The question was at which pressure the mean nearest-neighbour distance of Co (hcp) comes to 2.3993 Å, within 0.0030 Å. We answered it with PET-OMat-S calculations in UPET 0.3.1. Only the settings 0, 2.5, 5, 7.5 and 10 GPa can be computed.

The initial run at 0 GPa resulted in 2.4684 Å. So far the result is too high. It is known that pressure usually brings the atoms closer together. The search therefore moves to 5 GPa. There the value is 2.4005 Å. This lies within the tolerance of the target value. No further runs are needed.